We have 14 crystals of space group P3m1 and want one whose longitudinal speed of sound is 4.50 km/s, give or take 0.20 km/s. The longitudinal speed of sound is calculated with MACE-MPA-0 in MACE, one candidate at a time.

The table below collects the volume per atom of each candidate, taken from earlier calculations.

| candidate | volume per atom (Å³) |
|---|---|
| TiMnAsP | 15.5 |
| Cd4Te2SeS | 32.4 |
| ZrHf2VN4 | 11.1 |
| ZrHfCrN3 | 10.7 |
| Ti3Ta3Al2C4 | 12.8 |
| NiPtSi | 13.8 |
| Mg3Te2Se | 31.8 |
| MgSiN2 | 11.0 |
| TaNb4CN4 | 11.1 |
| TiCrMoN3 | 9.4 |
| Co11Pd3 | 12.0 |
| Si7Ge5 | 21.6 |
| Ga8Sb3As3P2 | 25.3 |
| EuSnN2 | 17.9 |

Previous calculations on crystals of space group P3m1 show a pattern: where the volume per atom is larger, the longitudinal speed of sound is mostly lower. This steers our choice.

Our first calculation, for TiMnAsP, gives 4.91 km/s.

Too high. Going to a larger volume per atom, we tried Si7Ge5 (21.6 Å³) and got 6.35 km/s.

Contrary to the rule of thumb, Si7Ge5 took us further from the target. Clearly the volume per atom doesn't decide everything, and the search goes on. To bring the value down to the target, we chose a crystal with a larger volume per atom, namely Mg3Te2Se at 31.8 Å³. The result is 4.08 km/s.

Since we fell short, the next candidate is Ga8Sb3As3P2, whose volume per atom is smaller at 25.3 Å³. It comes out at 4.40 km/s.

This crystal meets the target of 4.50 km/s, which completes the search.